Here 15 films that contain cadmium are searched for an electron affinity of 3.74 eV, within 0.05 eV, with one candidate at a time calculated by PBE in GPAW. Earlier calculations provide the band gap for every candidate, as collected in the following table.

```
candidate         crystal structure    film  band gap (eV)
MgZnCd2Te4(010)                  Cm  11.5 Å           1.57
CdSbS2Cl(001)                  Pnma  12.8 Å           0.91
CdGeAs2(110)                  I-42d   4.3 Å           0.93
ZnCd2Te3(100)                 I-4m2   4.6 Å           1.95
ZnCdHgTe3(010)                   Cm   9.2 Å           1.19
MgCd4Te5(100)                  Imm2   7.0 Å           1.63
ZnCd2Se3(100)                 I-4m2   6.4 Å           1.48
Cd2HgTe3(100)                 I-4m2   4.7 Å           1.54
CdSnTe3(11-20)                  R3m   8.7 Å           0.76
CdTe(10-10)                wurtzite   8.1 Å           1.39
CdP2(010)                    Pna2_1   5.5 Å           0.87
Li4CdP2(11-20)                 R-3m   8.7 Å           1.05
Cs2CdF4(001)                 I4/mmm  14.9 Å           4.00
Cd2AsBr(11-20)                 P3m1   6.7 Å           1.11
BeCdHgTe3(11-20)               P3m1   4.5 Å           1.94
```

Among films that contain cadmium, a larger band gap has mostly gone with a smaller electron affinity in earlier results, and this guides the search. The first candidate is Cs2CdF4(001), and its electron affinity comes out as 1.50 eV. Next, because the value is too low, comes ZnCd2Se3(100), whose band gap of 1.48 eV is smaller. Its result is 4.12 eV. By a linear estimate from the last two results, the target corresponds to a band gap of about 1.85 eV. The closest remaining candidate, BeCdHgTe3(11-20) at 1.94 eV, gives 3.50 eV. On a straight line through the two latest results, the target lies near a band gap of 1.76 eV. Among the remaining candidates, MgCd4Te5(100) (1.63 eV) is closest and yields 3.75 eV. The crystal thus meets the target within the tolerance, and the search ended.